This search looks among 9 crystals that contain lead for an electronic permittivity of 6.9 within 0.1. Candidates are taken one by one, and each is calculated with PBEsol in VASP 6.6.1.

Earlier calculations provide the band gap of all candidates, listed here.

| candidate | band gap (eV) |
|---|---|
| PbF2 (P4_12_12) | 4.104 |
| BaSrHfPbO6 (Pmmm) | 1.678 |
| Sr2TiPbO6 (Fm-3m) | 1.924 |
| HfTiPb2O6 (Pmm2) | 2.278 |
| BaZr2PbO6 (Pmm2) | 3.310 |
| ZrHfPb2O6 (P4/mmm) | 2.360 |
| Nb2PbO6 (P-31m) | 2.019 |
| ZnPbS2 (P-4m2) | 0.576 |
| ZrTiSnPbO6 (Imm2) | 1.569 |

For crystals that contain lead, earlier results suggest that the electronic permittivity is mostly lower where the band gap is larger. We use this as a guide. The search begins with ZnPbS2, for which the electronic permittivity is 7.9. The value is too high. ZrTiSnPbO6, whose band gap is larger at 1.569 eV, comes next and gives 6.9. That is within the tolerance, so the search ends with this crystal.